Goal: among 13 crystals that contain titanium, one with a formation energy of -2.6030 eV/atom, within 0.1000 eV/atom. Candidates run one by one with RPBE in GPAW 26.7.0. Each candidate with its known mean atomic mass:

```
candidate           mean atomic mass (u)
TiTa2C3 (I4/mmm)                    74.3
TiAlCoMo (F-43m)                    57.4
TiPb2O6 (C222)                      62.0
TiVC2 (P4/mmm)                      30.7
TiN (rock salt)                     30.9
Ba2TiSnO6 (Fm-3m)                   53.7
Mg2TiSiO6 (R3)                      22.1
TiCoNiMo (F-43m)                    65.4
TiSi2O6 (C222)                      22.2
TiO2 (P3_121)                       26.6
BaSrTiSnO6 (F-43m)                  48.8
HfTiN2 (P4/mmm)                     63.6
Sr2TiSnO6 (Fm-3m)                   43.8
```

Earlier results for crystals that contain titanium show that those with a higher mean atomic mass mostly have a higher formation energy. This guides the choice. Beginning with TiVC2, the result is -0.6498 eV/atom. This is too high, so a crystal with a lower mean atomic mass is taken next: Mg2TiSiO6, whose mean atomic mass is 22.1 u. It gives -2.5802 eV/atom. That meets the target. The search ends with this crystal after two runs.